The pressure giving GeSn (zinc blende) a lattice parameter a of 6.1147 Å (within 0.0070 Å) is sought. Each run uses PBEsol in VASP. Runs are available only at 0, 1, 2 and 4 GPa.

First run at 1 GPa gives 6.0758 Å. 0 GPa was chosen next because pressure usually shortens the lattice parameters and the value so far is too low. It gives 6.1130 Å. The result is close enough to 6.1147 Å. Search ends.